We look for a crystal with a Fermi velocity of 7.084 ×10⁵ m/s within 0.200 ×10⁵ m/s among 8 crystals with the rock-salt structure. Each candidate gets its own PW91 calculation in VASP. Earlier calculations supply the mean nearest-neighbour distance for all candidates. We list them in the table below.

| candidate | mean nearest-neighbour distance (Å) |
|---|---|
| NbN | 2.229 |
| SnSb | 3.098 |
| SnP | 2.800 |
| HfN | 2.269 |
| ZrN | 2.299 |
| SiC | 2.030 |
| SnAs | 2.905 |
| InAs | 2.876 |

Among crystals with the rock-salt structure, a larger mean nearest-neighbour distance mostly goes with a higher Fermi velocity, according to earlier results. This guides our choice of candidates.

1. The first candidate is HfN, and its Fermi velocity comes out as 10.708 ×10⁵ m/s.
2. We need a smaller mean nearest-neighbour distance and take SiC, with 2.030 Å. It returns 5.108 ×10⁵ m/s.
3. A straight line through the last two results places the target at a mean nearest-neighbour distance of about 2.114 Å. Among the remaining candidates, NbN comes nearest, with 2.229 Å, and gives 7.772 ×10⁵ m/s.

After three runs, the search stops short of the target of 7.084 ×10⁵ m/s. Together, the rule and the results place the mean nearest-neighbour distance between 2.030 Å and 2.229 Å, but no untried candidate lies in that interval. NbN comes closest, at 7.772 ×10⁵ m/s.